The aim was to identify the strain along [111] under uniaxial stress at which BN (zinc blende) has a volume per atom of 6.04 Å³, within 0.01 Å³. To this end, GFN1-xTB calculations were carried out with tblite 0.8.0. No runs are possible at settings other than -3, -1.5, 0, +1.5 and +3 %.

The first calculation, performed at 0 %, yielded 5.89 Å³. The value obtained so far was too low. Since stretching a crystal usually gives it more volume, the search moved to +1.5 %, which gave 5.96 Å³. From a straight line through the two most recent points, the target is expected at about +3.2 %. The run at +3 %, the nearest available setting, yielded 6.04 Å³. This result agrees with the target within the tolerance, so that no further runs were required.